### Finding the right share of Ti replaced by Ge for a target volume per atom of TiO2 (P6_222)

We want to find the share of Ti replaced by Ge at which TiO2 (P6_222) has a volume per atom of 16.83 Å³, to within 0.20 Å³. The calculations use PBE in VASP 6.6.1. Only the settings 0, 33.3, 66.7 and 100 % can actually be computed here.

The first run, at 66.7 %, gives 18.11 Å³.
Too high so far. A second run at 0 %, to learn the direction, gives 20.16 Å³.
The value moved away from the target, so the next run is at 100 %, in the opposite direction, giving 16.83 Å³.
This is within the tolerance, and no further runs are needed.